Among 12 crystals of space group I4/mmm, a crystal with a minimum direct gap of 6.7 eV within 0.2 eV is sought. The minimum direct gap is calculated for one candidate at a time, with PW91 in FLEUR MaX-R8.1. All structures had previously been relaxed using PBEsol. Values of mean atomic mass, already known, are tabulated for the candidates below.

| candidate | mean atomic mass (u) |
|---|---|
| Ba3SO2 | 79.3 |
| Mg2ZnO3 | 27.0 |
| Na3In2F5 | 39.4 |
| Sc3In2N5 | 43.5 |
| Ba3SeO2 | 87.2 |
| NaLi4F5 | 14.6 |
| Bi2SeO2 | 105.8 |
| Na3Li2F5 | 17.8 |
| ZrHf2O6 | 60.5 |
| Ba3TeO2 | 95.3 |
| Sc2GaN3 | 33.6 |
| Pb3Te2S | 151.5 |

For crystals of space group I4/mmm, earlier results indicate that the minimum direct gap is mostly smaller where the mean atomic mass is higher. Candidates are chosen accordingly.

A value of 0.4 eV is calculated for the first candidate, Sc3In2N5.

With the result too low, NaLi4F5 is calculated next, as its mean atomic mass of 14.6 u is lower. The value obtained is 8.0 eV.

A straight line through the last two results puts the target at a mean atomic mass of about 19.5 u. Of the remaining candidates, Na3Li2F5 comes nearest (17.8 u) and gives 6.6 eV.

This is the crystal that was looked for. The search is concluded after three runs.